We want the share of Cd replaced by Zn at which the entropy at 298 K of CdTe (zinc blende) reaches 47.5 J/(K·mol of atoms), within 0.3 J/(K·mol of atoms). PBEsol calculations in VASP answer this. Only a fixed set of settings is available: 0, 25, 50, 75 and 100 %.

The search starts at 25 %, with a result of 45.8 J/(K·mol of atoms). The result lies too low. A single run cannot show the trend. We test 50 % and get 44.3 J/(K·mol of atoms).

The last step goes the wrong way. We turn to 0 %, on the other side. It gives 47.4 J/(K·mol of atoms). The result is within the tolerance, so no further run is needed.